I want to find the pressure at which RuSe2 (Pa-3) has a Poisson's ratio of 0.2241, to within 0.0010. The runs use PET-OMAD-S in UPET 0.3.1. Runs are possible only at the following settings: 0, 1.5, 3, 4.5 and 6 GPa.

First run: at 0 GPa, the value is 0.2161. Only one direction is open now. The first run used the setting at the edge of the range and fell short, so the next run uses 1.5 GPa. Its result is 0.2240. With this result inside the tolerance, the search is complete after two runs.